We look for the crystal among 14 crystals that contain sodium whose formation energy is −1.66 eV/atom, within 0.10 eV/atom, and calculate the formation energy of one candidate at a time with MACE-MPA-0 in MACE. Earlier calculations give the mean nearest-neighbour distance of each candidate, as the table below lists.

```
candidate          mean nearest-neighbour distance (Å)
Rb2Na (P-3m1)                                   4.3692
Na3SbS4 (I-43m)                                 2.5950
Na3LiAl4O8 (C2)                                 1.8864
NaLaTi2O6 (Cmmm)                                2.0856
NaSbO3 (P4/mbm)                                 2.0893
Na4Mg4SbP3 (Cm)                                 2.6592
NaLaTi2O6 (Amm2)                                2.0640
NaAlGaAgO4 (P3m1)                               2.0217
NaCuH2O2 (P-4m2)                                1.3961
Na3SeS2 (P4/mmm)                                2.9356
NaLiV2Se4 (P2/m)                                2.6557
NaSbO3 (Pnma)                                   2.0651
NaLiB2O4 (I-4)                                  1.6667
NaYC2O6 (C2)                                    1.5093
```

Among crystals that contain sodium, a larger mean nearest-neighbour distance mostly goes with a higher formation energy, as earlier results show. The search uses this to pick candidates.

1. A calculation for NaLaTi2O6 (Amm2), the first candidate, yields −3.19 eV/atom.
2. That is too low, so the next candidate has a larger mean nearest-neighbour distance: Na3SeS2, at 2.9356 Å. It gives −0.61 eV/atom.
3. From the last two results, a linear estimate places the target at a mean nearest-neighbour distance of about 2.5809 Å. We choose Na3SbS4, whose mean nearest-neighbour distance of 2.5950 Å is nearest, and obtain −0.78 eV/atom.
4. To bring the result down, the next candidate is NaSbO3 (Pnma), whose mean nearest-neighbour distance of 2.0651 Å is smaller. It gives −1.72 eV/atom.

This meets the target of −1.66 eV/atom, so this crystal is the one sought.